Finding the isotropic strain that gives CsPbCl3 (cubic perovskite) a chosen band gap

At what isotropic strain does the band gap of CsPbCl3 (cubic perovskite) come to 2.05 eV, give or take 0.02 eV? This search answers the question with PBEsol calculations run in the unnamed plane-wave code. Runs are available at -1.23, 0, +1.32 and +1.77 % and at no other settings.

At 0 %, the starting point, the calculation yields 1.84 eV. Since the result is below the target and one run gives no direction, we add a run at +1.32 %, which yields 2.01 eV. A straight line through the last two runs reaches the target at about +1.63 %. The nearest available setting is +1.77 %, which gives 2.06 eV. This is within the tolerance, so the search is complete.